This brief seeks the biaxial strain in the (001) plane that brings the mean nearest-neighbour distance of LaYTe6 (Amm2) to 3.1520 Å within 0.0020 Å, using PBE+D3(BJ) in GPAW 26.7.0. The choice of setting is confined to 0, +0.8, +1.6 and +2.4 %.

The first run, at 0 %, gives 3.1218 Å. So far the value is too low. It is known that stretching a crystal usually moves its atoms apart. Accordingly, +0.8 % is tried next and gives 3.1371 Å. Drawing a straight line through the last two results gives about +1.58 %, so the next run is at +1.6 %, the nearest setting. It gives 3.1524 Å. The result is close enough to the target, and no further runs are needed.